A target formation energy among crystals of the CsCl type

Which of 12 crystals of the CsCl type has a formation energy of 0.71 eV/atom, within 0.05 eV/atom? To find out, we calculate the formation energy with SCAN in GPAW 26.7.0, one candidate at a time. Before starting, it helps to look at the mean nearest-neighbour distance of the candidates, which earlier calculations have already provided.

| candidate | mean nearest-neighbour distance (Å) |
|---|---|
| ZrHf | 3.0557 |
| TaMo | 2.7733 |
| AlIr | 2.5710 |
| TaRu | 2.7200 |
| FePd | 2.6254 |
| PtBi | 3.0036 |
| FeNi | 2.4555 |
| AlPt | 2.6294 |
| SiPb | 3.1129 |
| MnRh | 2.6178 |
| FePt | 2.6230 |
| FeCo | 2.4571 |

For crystals of the CsCl type, earlier results show that the mean nearest-neighbour distance and the formation energy mostly rise together, so that a larger mean nearest-neighbour distance goes with a higher formation energy. We used this trend to pick the next candidate.

We start with FePd. Its formation energy is −0.10 eV/atom. We need to bring the value up, so the next crystal should have a larger mean nearest-neighbour distance. We pick PtBi (3.0036 Å) and get 0.08 eV/atom. This is too low, so we next take a crystal with a larger mean nearest-neighbour distance: SiPb, whose mean nearest-neighbour distance is 3.1129 Å. It gives 0.72 eV/atom. This crystal fulfils the target of 0.71 eV/atom. It is the one we were looking for, found after three runs.